### Searching crystals of space group I-4m2 for a target maximum zone-centre phonon frequency without LO shift

Among 9 crystals of space group I-4m2, we seek one with a maximum zone-centre phonon frequency without LO shift of 330.9 cm⁻¹, allowing a deviation of 20.0 cm⁻¹. Each candidate is calculated separately with PET-MAD-S 1.6, using UPET.

For each candidate, the volume per atom is already available from earlier calculations and is collected in the table that follows.

\begin{tabular}{lr}
\hline
candidate & volume per atom (Å³) \\
\hline
In5Sb4As & 33.560 \\
ZrTi2WC4 & 10.877 \\
ZnHg4Se5 & 28.230 \\
Zn4SnS5 & 21.800 \\
MgZn4O5 & 11.800 \\
GaInGeS4 & 20.166 \\
YAgSO & 17.962 \\
LiTa2InN4 & 10.623 \\
Zn3Be2Se4S & 19.770 \\
\hline
\end{tabular}

The choice of candidates followed a trend seen in earlier results for crystals of space group I-4m2, where a larger volume per atom mostly comes with a lower maximum zone-centre phonon frequency without LO shift. For MgZn4O5, the first crystal tried, the result is 622.5 cm⁻¹. To bring the value down, the search turns to Zn4SnS5, which has a larger volume per atom of 21.800 Å³. Its result is 322.9 cm⁻¹. With this the search ended, since this crystal meets the target of 330.9 cm⁻¹, after two runs in total.